This search addresses the share of Hf replaced by Ti at which HfNiSn (half-Heusler) attains a volume per atom of 17.6 Å³ (tolerance 0.1 Å³), using ABINIT at the PBEsol level. The search was confined to the discrete settings 0, 25, 50, 75 and 100 %.

An initial run at 75 % yields 17.3 Å³.

This falls short of the target, and with only one run available the direction of change is unknown. A run at 50 % gives 17.7 Å³.

With this value, the target of 17.6 Å³ is reached within the tolerance after two runs, and the search was stopped.

An interpolated setting of about 56.2 % is obtained for a value of exactly 17.6 Å³.